At which biaxial strain in its plane does the film height of GeSb2Te3Se (single layer) come to 10.510 Å, within 0.030 Å? The question was answered with PBEsol calculations carried out in VASP 6.6.1. Runs are available at -2.4, -1.2, 0, +1.2 and +2.4 % and at no other settings, which means the setting in question can only be one of these.

The search begins at +2.4 %, where the result is 10.382 Å. With the first run placed at an extreme setting and its result too low, the remaining choices all lay on one side of it. The search therefore continued with 0 %, and the result there was 10.643 Å. Drawing a straight line through the two most recent points puts the target at roughly +1.2 %, and the run at +1.2 %, the nearest available setting, yields 10.523 Å. Since the value is within the tolerance, the search ends at this run, having used three runs in total.